**Finding the share of W replaced by Ti that sets the volume per atom of W3MoTe3Se4S (Pm)**

At which share of W replaced by Ti does the volume per atom of W3MoTe3Se4S (Pm) reach 21.157 Å³, within 0.020 Å³? We answer this with PBE+D3(BJ) calculations in VASP 6.6.1. The available settings are 0, 33.3, 66.7 and 100 %. No other settings can be run.

We start at 33.3 %. The result is 21.395 Å³. The result is above the target. A single run cannot tell the direction, so the next one is at 100 %. It gives 21.617 Å³.

Wrong direction. We switch to the other side, at 0 %, and obtain 21.168 Å³. That is close enough to 21.157 Å³. The search stops after three runs.

Below is the full list of runs, in the order they were made.

| share replaced (%) | volume per atom (Å³) |
|---|---|
| 33.3 | 21.395 |
| 100 | 21.617 |
| 0 | 21.168 |